## Which of the crystals of space group Cm that contain phosphorus has the Young's modulus we want

Take 12 crystals of space group Cm that contain phosphorus. We're looking for a Young's modulus of 337.35 GPa, to within 2.00 GPa. We compute one candidate at a time, with MACE-MPA-0+D3(BJ) in MACE 0.3.16. First, the formation energy of each candidate. These come from earlier calculations.

| candidate | formation energy (eV/atom) |
|---|---|
| TaNb2P3 | -1.0417 |
| In6SbAs2P3 | -0.1463 |
| Zn3In3AsP2Te3 | -0.2844 |
| AlB3PN3 | -0.6363 |
| Al6SbAs3P2 | -0.4064 |
| Al6Sb5P | -0.1407 |
| Al2GaAs2P | -0.4373 |
| Al6GaP7 | -0.5585 |
| Ge2AsP | -0.0085 |
| Al8AsP7 | -0.5652 |
| GaB3PN3 | -0.4129 |
| Ga5InAs5P | -0.2947 |

For crystals of space group Cm that contain phosphorus, a higher formation energy mostly goes with a lower Young's modulus. That is what earlier results show. So it guides our choice.

The first run is Al6Sb5P, and it gives 71.36 GPa.

The value is too low, so we move to a lower formation energy. We take TaNb2P3 (-1.0417 eV/atom) and get 336.01 GPa.

Good. This is the crystal we wanted.